For YAs (rock salt) I look for the pressure that brings the maximum zone-centre phonon frequency without LO shift to 197 cm⁻¹ within 1 cm⁻¹. The runs are PBE calculations done in GPAW. Only the settings 0, 1.5, 3 and 4.5 GPa are open to calculation.

The run at 0 GPa comes first and gives 177 cm⁻¹. I began at an extreme setting, and the value came out too low. That leaves the settings on a single side, and of these I take 3 GPa next. The result is 192 cm⁻¹. The linear estimate through the last two points is 4.0 GPa. Taking the nearest available setting, 4.5 GPa, I obtain 198 cm⁻¹. The result 198 cm⁻¹ at 4.5 GPa lies close enough to 197 cm⁻¹, and I stop here, having made three runs.

All runs mentioned above appear in the following table in the order of their making.

| pressure (GPa) | max. phonon at Γ, no LO shift (cm⁻¹) |
|---|---|
| 0 | 177 |
| 3 | 192 |
| 4.5 | 198 |